We seek the strain along [1-100] under uniaxial stress at which CuAuSn2 (P-3m1) has a transverse strain of 1.262 %, to within 0.100 %, and determine it with PBEsol calculations in VASP 6.6.1. Calculations are available only at the following settings: -3, -1.5, +1.5 and +3 %.

The search starts at +3 %, where the calculation gives -1.153 %. The value so far is too low. Since a crystal that is stretched in one direction usually shrinks across it, the next setting lies on the side that corrects this, and it is -1.5 %. It gives 0.617 %. By a linear estimate from the two latest runs the target lies at about -3.1 %, so the next run is made at -3 %, the nearest setting available. It gives 1.196 %. This lies within the tolerance of the target, so the search ends after three runs.